## Adjusting thickness of a film with (11-20) faces to reach a target mean nearest-neighbour distance in TaNbN2 (P-6m2)

Target: a mean nearest-neighbour distance of 2.099 Å for TaNbN2 (P-6m2), within 0.002 Å. Setting varied: thickness of a film with (11-20) faces. Method: PBEsol in VASP. For this question, the choice is limited to 4.4, 5.9, 7.3 and 8.8 Å, since those are the only settings at which runs are possible.

Run 1 is at 7.3 Å and yields 2.129 Å. Too high. One run is not enough to know which way to go, so the next run is at 8.8 Å. It gives 2.140 Å. The last step went the wrong way, so the next run is at 5.9 Å, on the other side. It gives 2.099 Å. That result is close enough to the target, and the search ends.